At which pressure does the mean nearest-neighbour distance of SrTi2SnO6 (P4/mmm) reach 2.0818 Å, within 0.0010 Å? I answered this with PBEsol calculations in VASP 6.6.1. The only settings available for runs are 0, 2, 4 and 8 GPa.

At 2 GPa the result is 2.1016 Å.

The result so far is too high. Since pressure usually brings the atoms closer together, I moved to 8 GPa, which gives 2.0815 Å. That is within the tolerance, so the search ends here.